# A search for a target band gap of Ba2TiSnO6 (P4/mmm) by adjusting the strain along [001] under uniaxial stress

The question here is which strain along [001] under uniaxial stress brings the band gap of Ba2TiSnO6 (P4/mmm) to 3.93 eV within 0.01 eV. It is answered with HSE06 calculations in VASP 6.6.1. The crystal structures had been relaxed with r2SCAN before these calculations. The choice is limited to -1, 0, +1 and +2 %, because runs were possible only at these settings.

At 0 %, the first calculation gives 3.89 eV. The value is too low. Since a single run does not show the direction, a second run follows at +2 %, giving 3.81 eV. A linear estimate from the last two runs puts the target at about −1.0 %, so the next run is at −1 %, the nearest setting available. It gives 3.93 eV. This is within the tolerance, so the search ended after three runs.